**Picking one of the crystals of space group Pmm2 that contain selenium by its bulk modulus**

Which of 13 crystals of space group Pmm2 that contain selenium has a bulk modulus of 47 GPa, within 1 GPa? We calculate the bulk modulus with PBE in VASP, one candidate at a time. For each candidate, the volume per atom is already known from earlier calculations. The values are collected in the following table.

| candidate | volume per atom (Å³) |
|---|---|
| Zn4Te2SeS | 25.5 |
| Zn2Cd2TeSe3 | 28.0 |
| ZnCdHg2SeS3 | 25.7 |
| ScCuSeO | 16.4 |
| ZnCd3Te2SeS | 30.2 |
| ZnHgTeSe | 30.0 |
| ZnCd3Se4 | 28.1 |
| Cd4TeSe2S | 30.3 |
| ZnBe2CdTeSe3 | 23.0 |
| Zn2Hg2SeS3 | 24.2 |
| Cd2Hg2SeS3 | 27.4 |
| Mg2Cd2TeSe3 | 29.9 |
| Zn2Be2TeSe3 | 21.7 |

Earlier results show that, for crystals of space group Pmm2 that contain selenium, the bulk modulus is mostly lower where the volume per atom is larger. This is the rule we use to pick candidates.

We begin with Mg2Cd2TeSe3, which gives 42 GPa. The result is below the target. We therefore move to a smaller volume per atom and try Zn2Cd2TeSe3 (28.0 Å³), which gives 47 GPa. That makes this crystal the one we wanted, and the search is done.